At which pressure does the lattice parameter c of Mg2GeSnO6 (R3) come to 13.86 Å, within 0.01 Å? This is answered with calculations using rigid-ion Morse in LAMMPS. The choice is limited to 0, 2, 4 and 8 GPa, because runs were possible only at these settings.

At 0 GPa, the first calculation gives 14.01 Å. Up to this point the value was too high. It is known that pressure usually shortens the lattice parameters, so the search moved to 2 GPa and obtained 13.93 Å. A linear estimate from the last two runs puts the target at about 3.8 GPa, so the next run is at 4 GPa, the nearest setting available. It gives 13.86 Å. This is within the tolerance, so the search ended after three runs.